Finding a crystal with a chosen mean nearest-neighbour distance among crystals that contain calcium

Out of 11 crystals that contain calcium, the goal is one with a mean nearest-neighbour distance of 2.197 Å, within 0.030 Å. Candidates are calculated one after another with PBEsol in VASP. Here are the candidates with their mean atomic mass, which is known beforehand.

\begin{tabular}{lr}
\hline
candidate & mean atomic mass (u) \\
\hline
CaNbSnPbO6 (F-43m) & 55 \\
CaAuAs (half-Heusler) & 104 \\
CaHfAl2O6 (P4/mmm) & 37 \\
CaZn9Co2 (P6/mmm) & 62 \\
SrCaCd4P4 (C2/m) & 70 \\
CaTaVO6 (F-43m) & 41 \\
Ca3P4 (Fdd2) & 35 \\
CaZr2SnO6 (P4/mmm) & 44 \\
Ca4Cl5F3 (Pm) & 33 \\
Ca4SbAsSe (P3m1) & 62 \\
CaAl2S4 (spinel) & 32 \\
\hline
\end{tabular}

Among crystals that contain calcium, a higher mean atomic mass has mostly gone together with a larger mean nearest-neighbour distance in earlier results, and we can use that to pick candidates.

1. For CaHfAl2O6, the first one tried, the mean nearest-neighbour distance is 1.960 Å.
2. We are below the target, so I chose CaNbSnPbO6, which has a higher mean atomic mass (55 u). The calculation gives 2.174 Å.

So this crystal is the one, found after two runs.